# Setting the uniaxial stress of Al3Sb2As (Cmcm) by variation of strain along [001] under uniaxial stress

The question is at which strain along [001] under uniaxial stress the uniaxial stress of Al3Sb2As (Cmcm) reaches -2.25 GPa, within 0.20 GPa. Calculations with r2SCAN in VASP are used to answer it. The accessible settings are limited to -2.4, -1.2, +1.2 and +2.4 %, and the answer is therefore confined to these values.

The first run, at -1.2 %, gave -1.25 GPa. The present result is too high, and because more stretching needs more tensile stress, the appropriate side of the range is clear. The next run, at -2.4 %, returned -2.36 GPa. This result falls within the accepted tolerance around the target of -2.25 GPa. No further setting was tested.